Search over biaxial strain in the (010) plane for the wanted density of Sc2SiGeO7 (Cm)

This part of the work searches over biaxial strain in the (010) plane for Sc2SiGeO7 (Cm) until its density matches 3.74 g/cm³ to within 0.01 g/cm³, using rigid-ion Morse calculations in LAMMPS 22 Jul 2025. Runs are only possible at 0, +0.8, +1.6 and +2.4 %.

We started at 0 % and got 3.77 g/cm³. So far the result is too high. Since stretching a crystal usually lowers its density, we moved to +1.6 % next, and that gave 3.71 g/cm³.

A straight line through the last two runs reaches the target at about +0.80 %. The nearest setting we can use is +0.8 %, which gives 3.74 g/cm³. We are now within the tolerance of the target, so no further runs are needed. In total the search took three runs.